## Picking one crystal from crystals of two elements by its maximum zone-centre phonon frequency without LO shift

The question is which of 13 crystals of two elements reaches a maximum zone-centre phonon frequency without LO shift of 222.05 cm⁻¹, within 20.00 cm⁻¹. Candidates are calculated one after another using CHGNet 0.3.0 in the chgnet package.

Known mean nearest-neighbour distance of the candidates, taken from earlier calculations:

```json
[
  {"candidate": "Ca3In", "structure": "Fm-3m", "mean nearest-neighbour distance (Å)": 3.4766},
  {"candidate": "GeO2", "structure": "P4_2/mnm", "mean nearest-neighbour distance (Å)": 1.8989},
  {"candidate": "ZnS", "structure": "wurtzite", "mean nearest-neighbour distance (Å)": 2.3616},
  {"candidate": "MnSn2", "structure": "I4/mcm", "mean nearest-neighbour distance (Å)": 2.7869},
  {"candidate": "IrSi", "structure": "P2_13", "mean nearest-neighbour distance (Å)": 2.4706},
  {"candidate": "CuSn", "structure": "NiAs type", "mean nearest-neighbour distance (Å)": 2.6341},
  {"candidate": "Pt2Rh", "structure": "CdI2 type", "mean nearest-neighbour distance (Å)": 2.7604},
  {"candidate": "TiAg", "structure": "P4/nmm", "mean nearest-neighbour distance (Å)": 2.8469},
  {"candidate": "YPt2", "structure": "cubic Laves", "mean nearest-neighbour distance (Å)": 2.8809},
  {"candidate": "Ru3O4", "structure": "Fd-3m", "mean nearest-neighbour distance (Å)": 2.0070},
  {"candidate": "LaS", "structure": "rock salt", "mean nearest-neighbour distance (Å)": 2.9384},
  {"candidate": "CuH", "structure": "wurtzite", "mean nearest-neighbour distance (Å)": 1.7333},
  {"candidate": "WO3", "structure": "ReO3 type", "mean nearest-neighbour distance (Å)": 1.9327}
]
```

For crystals of two elements, earlier calculations found a lower maximum zone-centre phonon frequency without LO shift mostly where the mean nearest-neighbour distance is larger. The next candidate is picked on that basis.

First candidate: CuSn, with a maximum zone-centre phonon frequency without LO shift of 192.61 cm⁻¹. That is below the target, so the next candidate should have a smaller mean nearest-neighbour distance: IrSi, whose mean nearest-neighbour distance is 2.4706 Å. It gives 214.79 cm⁻¹. The search ends here, with this crystal as the answer.